### Matching a required maximum atomic spin moment within a set of crystals that contain iron

Target: a maximum atomic spin moment of 3.26 μB, within 0.04 μB, among 16 crystals that contain iron. Each candidate is calculated with revTPSS in VASP, one after the other. Before these calculations, all structures had been relaxed with r2SCAN. The table below collects the density of states near the Fermi level of all candidates, as obtained in earlier calculations.

```
candidate            DOS within 0.2 eV of the Fermi level (states/eV per atom)
FeRuSb2O6 (R3)                                                           0.607
MnFe3Co2 (P-3m1)                                                         0.715
MnFe2PdPt2 (P4/mmm)                                                      0.652
Fe3Co2Pd (P-3m1)                                                         1.075
Sc2FeRuO6 (R3)                                                           0.446
Fe3Co3Pt2 (P-4m2)                                                        0.865
Fe3Ni3Pt2 (P-4m2)                                                        0.887
MnFe2CoPt2 (P4/mmm)                                                      0.492
FeHSeO (Pm)                                                              0.336
FeRuBi2O6 (R3)                                                           0.571
Fe2CoNi3Pt2 (Pmmm)                                                       0.568
Fe3Co2Pt (P-3m1)                                                         1.096
MnFe2NiPt2 (P4/mmm)                                                      0.822
MnFeCo2Ni4 (Pmm2)                                                        0.797
Fe3Pd3Pt2 (P-4m2)                                                        0.820
Fe2NiPt (Pmmm)                                                           0.637
```

In crystals that contain iron, the maximum atomic spin moment is mostly smaller when the density of states near the Fermi level is higher, as earlier results show. The search uses this trend to pick candidates.

1. The first run, for MnFe2PdPt2, yields a maximum atomic spin moment of 3.73 μB.
2. The result lies above the target. Next is Fe3Ni3Pt2, whose density of states near the Fermi level of 0.887 states/eV per atom is higher, and the calculation gives 2.94 μB.
3. The linear estimate from the last two results is a density of states near the Fermi level of about 0.792 states/eV per atom. The closest remaining candidate is MnFeCo2Ni4, with 0.797 states/eV per atom. It gives 3.28 μB.

The result is close enough to the target, and the search stops at this crystal.